We sought the pressure at which the band gap of TiNiSi (half-Heusler) reaches 0.944 eV, within 0.004 eV, using r2SCAN calculations in VASP. Runs are available at 0, 5, 10 and 15 GPa and at no other settings.

At 0 GPa, the calculated value is 0.859 eV. Since the first run was made at an extreme setting and the value obtained was too low, the remaining settings all lie on one side. Of these, 5 GPa is the next, and it gives 0.889 eV.

The last two values, joined by a straight line, point to about 14.2 GPa. Since 15 GPa is the closest available setting, it was used next and gives 0.946 eV. As this falls within the tolerance, the search stops, having taken three runs in total.